At which pressure does the mean nearest-neighbour distance of NbWAsP3 (Cm) come to 2.4067 Å, within 0.0030 Å? We answer this with PBEsol calculations in GPAW 26.7.0. Calculations are available only at 0, 4, 8 and 16 GPa.

A first run at 0 GPa returns 2.4402 Å. The value so far is too high. Since pressure usually brings the atoms closer together, the next run used 4 GPa, which gave 2.4226 Å.

Drawing a straight line through the last two results gives about 7.6 GPa for the target. At 8 GPa, the nearest setting available, the result is 2.4066 Å. With this, the search for 2.4067 Å is complete after three runs.